### Searching among point defects in crystals that contain sulfur for a target change in volume per atom

The aim is to find which of 11 point defects in crystals that contain sulfur has a change in volume per atom of 1.684 %, within 0.200 %. The change in volume per atom is calculated for one candidate at a time with PBE+D3(BJ) in VASP 6.6.1.

Earlier calculations give the following values of distance to the site's neighbours for the candidates.

```
candidate,crystal structure,defect,mean distance to neighbours (Å)
MoTeS,P-3m1,8.33% Re,2.6874
TiSn3SeS7,P3m1,"In-doped, cell of 36 atoms",2.6080
Hf3ReS8,P-6m2,"In-doped, cell of 36 atoms",2.6359
WMo3Se2S6,P3m1,"Bi-doped, cell of 36 atoms",2.8986
Bi2Sb2Se3S3,Pm,8.33% P,2.6716
TaS2,CdI2 type,11.1% Bi,2.6589
In4TeSe2S,P3m1,"P-doped, cell of 32 atoms",2.5195
TaMoSe3S,P3m1,"Sb-doped, cell of 24 atoms",2.8554
Ga4Se3S,P3m1,"Te-doped, cell of 32 atoms",2.6163
Hf3Ta2Se4S6,P3m1,"P-doped, cell of 45 atoms",2.5520
WMo2S6,Cm,"Fe-doped, cell of 27 atoms",2.2925
```

Among point defects in crystals that contain sulfur, a larger distance to the site's neighbours has mostly come with a larger change in volume per atom in earlier results. The search used this to decide which candidate to try. In-doped Hf3ReS8 is calculated first, with a result of -0.278 %. Since the value is too low, the next candidate is Sb-doped TaMoSe3S, with a larger distance to the site's neighbours of 2.8554 Å. Its result is 1.579 %. This crystal meets the target within the tolerance, which ended the search after two runs.